Finding a crystal with a given refractive index among crystals that contain lithium

The aim is to find which of 8 crystals that contain lithium has a refractive index of 1.807, within 0.040. The refractive index is calculated with PBE in VASP 6.6.1, one candidate at a time.

Previous calculations supply the minimum direct gap of all candidates, as shown in the table below.

| candidate | structure | minimum direct gap (eV) |
|---|---|---|
| K3LiCr2O8 | P-3m1 | 2.832 |
| LiAgCl2 | P4/mmm | 3.512 |
| SrLi3AlTe4 | P-43m | 1.428 |
| LiInTl2F6 | Fm-3m | 4.046 |
| LiLaSO | P4/nmm | 3.174 |
| LiRhO2 | R-3m | 1.366 |
| LiInS2 | I-42d | 2.167 |
| LiBeAs | P4/nmm | 1.304 |

Earlier results for crystals that contain lithium show that those with a larger minimum direct gap mostly have a lower refractive index. This trend guides the choice of the next candidate.

The first candidate is SrLi3AlTe4, and its refractive index comes out as 2.372.

Since the last result is too high, LiLaSO is chosen next for its larger minimum direct gap of 3.174 eV. The calculation gives 2.274.

The value is above the target. The next candidate therefore has a larger minimum direct gap: LiInTl2F6, at 4.046 eV, gives 1.753.

A straight line through the last two results puts the target at a minimum direct gap of about 3.956 eV. Of the candidates left, LiAgCl2 (3.512 eV) comes nearest, and it gave 1.987.

The search for a crystal with a target of 1.807 stops here without a result. Judging from the computed values and the guiding rule, such a crystal would need a minimum direct gap between 3.512 eV and 4.046 eV, and no candidate left to try lies in that interval. The nearest value came from LiInTl2F6, which reached 1.753.